Our target is a maximum zone-centre vibration frequency of 561 cm⁻¹ for HgS (zinc blende), within 10 cm⁻¹, and the setting to vary is the share of Hg replaced by Be. Each run is a PBEsol calculation in VASP 6.6.1. Only certain settings are open to the calculations here, namely 0, 25, 50, 75 and 100 %.

A first calculation at 50 % comes out at 531 cm⁻¹. This is below the target, but one run alone cannot say in which direction to move. A second run at 75 % gives 555 cm⁻¹. The search is over: the run at 75 % gives 555 cm⁻¹, which meets the target of 561 cm⁻¹. It took two runs.